Goal: find, among 10 crystals of space group Cmmm that contain platinum, a crystal whose net spin moment per atom is 0.90 μB give or take 0.06 μB. Method: PBE, code: FLEUR MaX-R8.1, one crystal per run. Keep in mind that the geometries were taken from a PBEsol relaxation done beforehand. For each candidate, the density of states near the Fermi level is known from earlier calculations and is given in the following table.

```
candidate  DOS within 0.2 eV of the Fermi level (states/eV per atom)
Ni5Pd2Pt                                                         1.5
Fe7Pt                                                            0.7
Co2NiPt3                                                         1.1
Fe2NiPt                                                          0.6
Fe2Ni5Pt                                                         0.8
Co2Ni5Pt                                                         1.4
Fe4Co5Pt                                                         0.9
Ni3Pt                                                            1.5
Mn2Ni5Pt                                                         1.0
Fe2CoPt                                                          0.9
```

A useful guide for crystals of space group Cmmm that contain platinum: in earlier results, a higher density of states near the Fermi level mostly came with a smaller net spin moment per atom. We choose candidates with this in mind.

1. For Fe4Co5Pt, the first candidate, the net spin moment per atom is 1.94 μB.
2. Above target, so we go to Ni5Pd2Pt, whose density of states near the Fermi level is higher at 1.5 states/eV per atom. Result: 0.56 μB.
3. From the two latest results, a straight line gives a density of states near the Fermi level of roughly 1.4 states/eV per atom. Among those left, Co2Ni5Pt is nearest with 1.4 states/eV per atom, and its result is 0.89 μB.

That is within the tolerance, so this is the crystal we were looking for.